Searching crystals of space group Cm for a target band gap

Task: among 12 crystals of space group Cm, find one whose band gap is 0.89 eV, within 0.05 eV. Candidates are computed one after another. We use r2SCAN in VASP. Each candidate's formation energy was calculated before. The values are listed here.

\begin{tabular}{lr}
\hline
candidate & formation energy (eV/atom) \\
\hline
Si5GePbC5 & 0.34 \\
GaIn5As3N3 & -0.10 \\
Mg2Zn3Cd2HgTe8 & -0.63 \\
YSc2Ga2InN6 & -1.04 \\
MgZnGe2O6 & -1.89 \\
GaIn5Sb6 & -0.23 \\
AlGa2In2As3P2 & -0.46 \\
Al8In2Sb5P5 & -0.39 \\
CrFeCo2N4 & -0.11 \\
Al2Ga2InSb5 & -0.24 \\
Al2InBiP2 & -0.36 \\
Zn3HgTe3Se & -0.49 \\
\hline
\end{tabular}

We limit the rule to crystals of space group Cm. For these, earlier results show that a higher formation energy mostly means a smaller band gap. The next candidate is chosen accordingly.

First candidate: Al2Ga2InSb5, with a band gap of 0.83 eV. The value falls short of the target. We pick a lower formation energy. Al2InBiP2 has -0.36 eV/atom and yields 0.90 eV. This matches the target of 0.89 eV. The crystal sought is found after two runs.